Sought: the thickness of a film with (001) faces at which the net spin moment per atom of MnAu2 (I4/mmm) reaches 1.382 μB, within 0.003 μB. This is answered by calculations with PBEsol in VASP 6.6.1. Only the settings 4.3, 8.7, 13 and 17.4 Å can be used for runs.

The search begins at 13 Å, which gives 1.387 μB.

The value is too high, and the direction to go is not yet clear. A second run at 17.4 Å gives 1.380 μB. The target is reached within the tolerance, and the search is stopped.